Locating the share of Zn replaced by Mg at which Zn3SiO5 (P4/nmm) reached the desired longitudinal speed of sound

The search concerned Zn3SiO5 (P4/nmm): at which share of Zn replaced by Mg would its longitudinal speed of sound be 8.19 km/s, within 0.08 km/s? It was carried out with SevenNet-l3i5 in SevenNet. Calculations could be performed at 33.3, 66.7, 83.3 and 100 %, and at these settings alone.

Starting at 33.3 %, the calculation gave 7.06 km/s.

The opening run sat at the limit of the available settings and fell short of the target. With every remaining setting lying on one side, 83.3 % followed and gave 8.17 km/s. This result met the target of 8.19 km/s within the tolerance, which ended the search after two runs.